### Target density for Zn3SO2 (Imm2): search over pressure

For Zn3SO2 (Imm2), the pressure giving a density of 5.08 g/cm³ within 0.02 g/cm³ is located by calculations with PBE in GPAW. Runs can be performed at 0, 3, 6 and 12 GPa, and at no other setting.

The search starts at 0 GPa, with a result of 4.95 g/cm³. It is known that pressure raises the density. As the value was too low, the search moved to 6 GPa, and the result was 5.22 g/cm³. Linear estimation from the last two runs places the target near 2.9 GPa. The closest available setting, 3 GPa, gives 5.09 g/cm³. The deviation from the target is within the tolerance. The search therefore ends.

The following table summarizes every run described in the text, in the sequence in which it was performed.

| pressure (GPa) | density (g/cm³) |
|---|---|
| 0 | 4.95 |
| 6 | 5.22 |
| 3 | 5.09 |